The aim is to find, among 12 crystals that contain aluminium, one with a minimum optical phonon frequency of 190 cm⁻¹ (tolerance 6 cm⁻¹). Each candidate is calculated in turn with r2SCAN in VASP. Earlier calculations give the bulk modulus of each candidate:

| candidate | structure | bulk modulus (GPa) |
|---|---|---|
| Al2GaSb3 | I-4m2 | 55 |
| AlIn2Sb3 | I-4m2 | 49 |
| LaAlO3 | cubic perovskite | 213 |
| LuAl2 | cubic Laves | 93 |
| TiAlRu2 | Heusler | 227 |
| NbAl | Cmmm | 154 |
| AlInBiP | Pmm2 | 56 |
| AlB2PN2 | P3m1 | 218 |
| YAl3 | Cu3Au type | 81 |
| AlIn2Sb3 | P3m1 | 48 |
| Al3Ni5 | Cmmm | 187 |
| AlGa4As5 | I-4 | 74 |

For crystals that contain aluminium, earlier results mostly pair a higher bulk modulus with a higher minimum optical phonon frequency, and this guides the search.

For Al2GaSb3, the first candidate, the result is 63 cm⁻¹. Too low. Next is LaAlO3, with the higher bulk modulus of 213 GPa, giving 157 cm⁻¹. Below the target, hence TiAlRu2 next, whose bulk modulus of 227 GPa is higher. Result: 192 cm⁻¹. The target, 190 cm⁻¹, is met within tolerance, so the search ends with this crystal after three runs.